The question for this entry: which of 10 crystals of three elements has a density of 2.243 g/cm³, within 0.100 g/cm³? We calculate the density with r2SCAN+D3(BJ)-ATM in the unnamed code, one candidate at a time.

The candidates and their known mean atomic mass are listed in the table below.

| candidate | mean atomic mass (u) |
|---|---|
| Sr2TiO4 (I4/mmm) | 41 |
| Nb2AsP (Pc) | 73 |
| Ta2CN (P3m1) | 97 |
| Sn2As2O7 (Fd-3m) | 45 |
| Ga4Te3S (Cm) | 87 |
| SbI3F8 (P-1) | 55 |
| Si2GeN4 (Imma) | 26 |
| Ag8SO3 (F-43m) | 79 |
| AlB3N4 (Imm2) | 14 |
| ZnGeO3 (R3c) | 37 |

To pick candidates we lean on earlier results for crystals of three elements: those with a higher mean atomic mass mostly have a higher density.

First up is Ta2CN, with a result of 12.022 g/cm³. Too high. The next candidate is AlB3N4, with a lower mean atomic mass of 14 u, and it gives 2.296 g/cm³. The result lies within the tolerance, so this crystal is the one we wanted.